The goal is a volume per atom of 34.160 Å³ for K2InTl (F-43m), within 0.010 Å³. We change the strain along [110] under uniaxial stress and calculate the volume per atom with PBE, using Quantum ESPRESSO. The available settings are -2.4, -1.6, -0.8 and 0 %. No other values can be used.

First we calculate at 0 %. This gives 34.429 Å³.

The current value is too high. Because stretching a crystal usually gives it more volume, the next setting is −0.8 %. This run gives 34.385 Å³.

The result moved toward the target but did not reach it. So we go on to −2.4 % and get 34.166 Å³.

That meets the target of 34.160 Å³. No more runs are needed.